# Screening crystals of space group Amm2 for density

Calculations with PBE in VASP 6.6.1, done one candidate at a time, are used to find which of 10 crystals of space group Amm2 has a density of 9.42 g/cm³ within 0.20 g/cm³.

Known values of mean atomic mass for all candidates are listed below.

| candidate | mean atomic mass (u) |
|---|---|
| Ni2Pt4Ge3 | 123.96 |
| BaSrHf2O6 | 67.79 |
| Sr2Zr2Se5S | 78.46 |
| TaVS5 | 56.03 |
| Zn4SeS3 | 54.58 |
| NiPdGe | 79.25 |
| MgCdSn2O4 | 54.77 |
| GaInB6Sb8 | 76.47 |
| ZrNbGe2O6 | 42.54 |
| La2CdSn | 127.23 |

In earlier results for crystals of space group Amm2, crystals whose mean atomic mass is higher mostly had a higher density. The search follows this rule within the family.

For TaVS5, the first candidate, the calculation gives 3.87 g/cm³.

The value is below the target. A candidate with a higher mean atomic mass, Ni2Pt4Ge3 at 123.96 u, gives 13.79 g/cm³.

Too high a value calls for a lower mean atomic mass. The candidate NiPdGe, with 79.25 u, is calculated next and gives 9.45 g/cm³.

That value meets the target of 9.42 g/cm³, so this crystal is the one looked for.